Calculations with PBEsol in the unnamed plane-wave code, made for one candidate at a time, are used to identify which of 13 crystals of three elements has an elastic constant C44 of 145.25 GPa, within 4.00 GPa.

For each candidate, the volume per atom is known from earlier calculations and is given here.

\begin{tabular}{lrr}
\hline
candidate & structure & volume per atom (Å³) \\
\hline
MgSn2Bi2 & R-3m & 29.3 \\
MgHg4S5 & I-4m2 & 24.8 \\
La3YO & Pm-3m & 26.4 \\
ThAl8Pd4 & I4/mmm & 16.2 \\
MgZn2O3 & P6\_3mc & 11.8 \\
Nb2CoRu & P4/mmm & 14.8 \\
TaW2N3 & P-6m2 & 10.2 \\
MgSn2As2 & R-3m & 23.6 \\
V2FeW & Heusler & 12.8 \\
TaFeRu2 & Heusler & 14.2 \\
ZnCd3Te4 & P3m1 & 32.6 \\
Co2Ni3Si10 & I4/mmm & 12.7 \\
Nb4Se3S & P-6m2 & 16.9 \\
\hline
\end{tabular}

Previous results show a trend within crystals of three elements: a larger volume per atom mostly goes with a lower elastic constant C44. The search uses this to choose.

The search starts with MgSn2As2, whose elastic constant C44 is found to be 34.86 GPa.

Because the last result is too low, TaW2N3 is chosen next for its smaller volume per atom, 10.2 Å³. It yields 144.78 GPa.

With this value inside the tolerance, the search is complete after two runs.